## Screening point defects in crystals that contain germanium for a target substitution energy

Goal: one of 12 point defects in crystals that contain germanium with a substitution energy of -2.66 eV, within 0.20 eV. Candidates are calculated singly with r2SCAN in VASP 6.6.1.

Earlier calculations provide the change in volume per atom for all candidates, as follows.

```
candidate   crystal structure                      defect  change in volume (%)
SiGe3Sn2N8                 Pm  Al-doped, cell of 28 atoms                  -2.3
GeSn3O8                  Pmmm   N-doped, cell of 24 atoms                   1.0
Ge                    diamond   P-doped, cell of 32 atoms                   0.2
Si2GeC                   P3m1  Bi-doped, cell of 36 atoms                   2.4
Si13Ge3                    Cm  Ga-doped, cell of 32 atoms                   0.5
Ta3SiGe5                   C2  Hf-doped, cell of 27 atoms                   0.9
Si4Ge                      Cm  Al-doped, cell of 30 atoms                   0.8
Ge2SnTe3                   Cm  In-doped, cell of 24 atoms                  -1.1
Zn3Si2GeN6               P31m  Al-doped, cell of 36 atoms                   0.3
SiGe3Sn2                 P3m1  In-doped, cell of 24 atoms                  -0.2
LaVGe3               P6_3/mmc  Ba-doped, cell of 30 atoms                   1.2
GeSb2Te4                 R-3m  Li-doped, cell of 28 atoms                  -0.8
```

I choose the next candidate using a trend seen earlier for point defects in crystals that contain germanium: where the change in volume per atom is larger, the substitution energy is mostly higher as well. The first candidate is P-doped Ge, with a substitution energy of 0.77 eV. Above the target. A crystal with a smaller change in volume per atom comes next, Al-doped SiGe3Sn2N8 with -2.3 %, giving -2.78 eV. That matches the target of -2.66 eV within the tolerance, and I stop after two runs.